At which strain along [010] under uniaxial stress does the uniaxial stress of CuAg5Sn2 (Pm) come to -2.107 GPa? The answer is found by calculations with PBEsol in the unnamed code. A deviation of up to 0.200 GPa is accepted. Runs are possible only at the following settings: -2, -1, +1 and +2 %.

Run one uses +1 %. It yields 0.803 GPa. The value so far is too high. Since more stretching needs more tensile stress, the next setting is taken from the side this points to. That setting is -2 %. It gives -2.037 GPa. This value lies within the tolerance. The search is complete after two runs.